To find which of 10 crystals of two elements reaches a Debye temperature of 276 K within 9 K, the candidates are calculated one by one with GFN1-xTB in tblite 0.8.0. From earlier calculations, the mean nearest-neighbour distance is available for every candidate. These values appear in the table that follows.

```
candidate,structure,mean nearest-neighbour distance (Å)
AlAs,wurtzite,2.415
Si9Ge5,Cm,2.442
Ge7C5,R3,1.880
Si5Sn,C2/m,2.423
SiC7,P3m1,1.579
Si5Sn3,P-43m,2.472
Ge15Pb,P3m1,2.521
SiGe7,Amm2,2.491
Si2Sn,I-4m2,2.502
TaW7,P2/m,2.762
```

As earlier results for crystals of two elements show, those with a larger mean nearest-neighbour distance tend to have a lower Debye temperature, which serves as a guide in choosing candidates. With Ge7C5 as the first candidate, the result is 498 K. Too high a result points to a larger mean nearest-neighbour distance, and AlAs, at 2.415 Å, is calculated next, yielding 317 K. From a straight line through the last two points, a mean nearest-neighbour distance of about 2.536 Å should meet the target. The nearest candidate left is Ge15Pb, at 2.521 Å, giving 255 K. Linear estimation from the last two results gives a mean nearest-neighbour distance of about 2.485 Å. Of the remaining crystals, SiGe7, at 2.491 Å, lies nearest, and it yields 277 K. The tolerance is satisfied, which identifies this crystal as the one the search was looking for.